### Mo (bcc): finding the share of Mo replaced by Ta that gives a chosen transverse speed of sound

We seek the share of Mo replaced by Ta at which the transverse speed of sound of Mo (bcc) comes to 2.39 km/s, within 0.09 km/s. Each run is a calculation with PET-MAD-S 1.6 in UPET 0.3.1. Calculations can be run only at the settings 0, 25, 50, 75 and 100 %.

At 0 %, the calculation yields 3.18 km/s. The opening run sat at one end of the range of settings. Its value is too high. This leaves only the settings on one side. The search continues with 50 %, which yields 2.36 km/s.

The result falls within the tolerance around the target. The search is complete after two runs. Interpolation puts the setting for exactly 2.39 km/s at about 48.2 %.